**Protocol: the strain along [0001] under uniaxial stress needed for a target mean nearest-neighbour distance of TaWN2 (P3m1)**

At which strain along [0001] under uniaxial stress does the mean nearest-neighbour distance of TaWN2 (P3m1) come to 1.964 Å, within 0.001 Å? I settle this with LDA calculations in SIESTA. The set of settings I can compute is fixed to -2, -1, 0, +1 and +2 %, and no other setting can be checked.

At +2 %, the first calculation yields 1.972 Å. So far the value is too high. It is known that stretching a crystal usually moves its atoms apart. I therefore choose +1 % as the next setting and obtain 1.964 Å. This is within the tolerance, so I stop here.